The volume per atom of Na2TaNbO6 (R3) was calculated with the chgnet package at the CHGNet 0.3.0 level for several values of the biaxial strain in the (0001) plane, until a value of 12.27 Å³ was reached within 0.02 Å³. The search is limited to the values -1, 0, +1 and +2 %, at which calculations can be performed.

A value of 12.40 Å³ resulted from the initial run at 0 %.

The value obtained so far was too high. Since stretching a crystal usually gives it more volume, the search moved to −1 %, which gave 12.26 Å³. The target of 12.27 Å³ is thus met within the tolerance, and the search was concluded after two runs.